**Finding the isotropic strain that gives InN (wurtzite) a chosen shortest interatomic distance**

We searched for the isotropic strain that gave InN (wurtzite) a shortest interatomic distance of 2.030 Å, within 0.007 Å. The calculations used PBEsol in the unnamed code. The answer had to come from runs at -5.62, -4.52, -2.54, -1.99, -1.1, 0 and +0.44 %. Those were the only settings allowed.

We started at 0 %. The result was 2.156 Å. We had a value that was too high. The physics was clear: stretching the lattice lengthens the bonds. So −2.54 % came next. Its result was 2.101 Å.

Fitting a straight line to the last two points gave about −5.82 %. At −5.62 %, the nearest available setting, the value was 2.035 Å. This was within the tolerance. The search stopped.

The runs were as follows, in order.

```
strain (%)  shortest distance (Å)
0                           2.156
−2.54                       2.101
−5.62                       2.035
```